The biaxial strain in the (10-10) plane that gives LiNbO3 (R3c) a chosen density

Runs with PET-OMAD-S in UPET search for the biaxial strain in the (10-10) plane that brings the density of LiNbO3 (R3c) to 4.51 g/cm³, within 0.01 g/cm³. At 0, +0.8, +1.6 and +2.4 % a run is possible, and at no other setting.

Starting at 0 % yields 4.67 g/cm³. The value so far is too high. Since stretching a crystal usually lowers its density, the next setting is +0.8 %. It gives 4.62 g/cm³. Drawing a straight line through the last two results puts the target at about +2.56 %. The run at +2.4 %, the nearest setting, gives 4.51 g/cm³. Here the search ends, since the result is within the tolerance.